Finding the biaxial strain in the (100) plane that gives Ti2Ta2Si3Ge (Pmm2) a target mean nearest-neighbour distance

The question here is which biaxial strain in the (100) plane brings the mean nearest-neighbour distance of Ti2Ta2Si3Ge (Pmm2) to 2.56 Å within 0.01 Å, and we address it with PBE in the unnamed code. Only the settings -1.6, -0.8, 0, +0.8 and +1.6 % were available for the calculations, and any answer must be drawn from them.

The search opens with a run at 0 %, which gives 2.58 Å.

The value so far was too high. Because stretching a crystal usually moves its atoms apart, the next run used -0.8 %, which gave 2.56 Å. That is close enough to the target of 2.56 Å, and the search is complete after two runs.